Target: a volume per atom of 26.845 Å³ (tolerance 0.040 Å³) for Ga2SbAs (P-4m2), to be reached by adjusting the biaxial strain in the (001) plane. Method PBE+D3(BJ), code CP2K 2026.2. The available settings are 0, +1, +2 and +3 %, and runs at any other setting are not possible.

A first calculation at +2 % yields 26.582 Å³. Because stretching a crystal usually gives it more volume, a value that is too low calls for a move toward +3 %. That run gives 26.843 Å³. This is within the tolerance, and the search ends after two runs.